To find the pressure at which the density of ScAuSn (half-Heusler) comes to 8.949 g/cm³, give or take 0.006 g/cm³, I did a series of r2SCAN runs in VASP. I have 0, 0.5, 1 and 1.5 GPa to choose from when setting up runs, and nothing in between.

At 0 GPa the result is 8.859 g/cm³. The result so far is too low. Since pressure raises the density, I moved to 1 GPa, which gives 8.945 g/cm³. That is close enough to 8.949 g/cm³, so I ended the search here.